# Matching a desired Debye temperature across crystals of three elements

The aim was to identify, among 12 crystals of three elements, a crystal whose Debye temperature is 145.91 K to within 20.00 K, with each candidate calculated in turn by PBE in GPAW.

Each candidate's mean atomic mass, known in advance, is listed below.

```
candidate	mean atomic mass (u)
Al2PN (Pmc2_1)	24.74
ZrNiF6 (Fm-3m)	32.99
CuRh2Sn (Heusler)	97.02
TiPtSi (half-Heusler)	90.34
RbMnF3 (cubic perovskite)	39.48
CsPbI3 (cubic perovskite)	144.16
In4Sb3As (P-43m)	112.44
Ag2BrCl (P4/mmm)	82.77
LiZnN (half-Heusler)	28.78
TaNbSi (P3m1)	100.65
BaAgBi (P6_3/mmc)	151.39
NbVC2 (P4/mmm)	41.97
```

For crystals of three elements, earlier results indicate that the Debye temperature is mostly lower where the mean atomic mass is higher. We use this to guide the choice. A first calculation for RbMnF3 gives 331.89 K. With the result above the target, we turned to Ag2BrCl, whose mean atomic mass of 82.77 u is higher, and found 138.85 K. As this value agrees with 145.91 K within the tolerance, this is the crystal sought, and the search ends here.